At which biaxial strain in the (111) plane would the in-plane stress of AlN (zinc blende) come to 3.92 GPa, within 0.90 GPa? We answered this with PET-OMAD-S runs in UPET 0.3.1. Runs were possible only at -2, -1, +1 and +2 %.

At −1 %, the first result was −4.74 GPa. Because more stretching needs more tensile stress, and the value so far was too low, we moved to +2 %. It gave 8.65 GPa. A linear estimate from the last two runs put the target near +0.9 %, so we ran at +1 %, the closest setting available. It gave 4.53 GPa. This was within the tolerance, and the search ended after three runs.